The aim is to find the pressure at which RuPbP2 (R3m) has a mean nearest-neighbour distance of 2.3176 Å to within 0.0020 Å. Each run is a PET-OMat-S calculation in UPET. Runs are restricted to 0, 2, 4, 6 and 8 GPa, with no intermediate settings possible.

The first run, at 0 GPa, gives 2.3612 Å. The value so far is too high. Since pressure usually brings the atoms closer together, the next run uses 2 GPa, which gives 2.3489 Å.

A straight line through the last two runs reaches the target at about 7.1 GPa. The nearest available setting is 8 GPa, which gives 2.3181 Å. With the result this close to 2.3176 Å, within the tolerance, no further runs are needed. The search took three runs.

All runs described above are listed below in the order they were made.

| pressure (GPa) | mean nearest-neighbour distance (Å) |
|---|---|
| 0 | 2.3612 |
| 2 | 2.3489 |
| 8 | 2.3181 |